Screening crystals of the NiAs type for a wanted value of Debye temperature

I want to find, among 16 crystals of the NiAs type, one with a Debye temperature of 872 K within 10 K. Each candidate is calculated separately with PBEsol in VASP.

For each candidate I already know the mean nearest-neighbour distance from earlier calculations:

| candidate | mean nearest-neighbour distance (Å) |
|---|---|
| MnTe | 2.78 |
| TiO | 2.14 |
| LaI | 3.27 |
| LaP | 3.02 |
| TaAs | 2.61 |
| InSn | 3.06 |
| ZnCu | 2.57 |
| PtBi | 2.81 |
| ZrSe | 2.73 |
| NbS | 2.50 |
| PtPb | 2.79 |
| AlAg | 2.77 |
| NbAs | 2.63 |
| NbSe | 2.62 |
| CdS | 2.72 |
| CoTe | 2.58 |

In earlier results for crystals of the NiAs type, the Debye temperature is mostly lower when the mean nearest-neighbour distance is larger. This tells me which candidate to try.

First I calculate InSn: 129 K. The result is below the target. Next I try TiO, whose mean nearest-neighbour distance is smaller (2.14 Å), and obtain 874 K. The result is within the tolerance, so this is the crystal I wanted.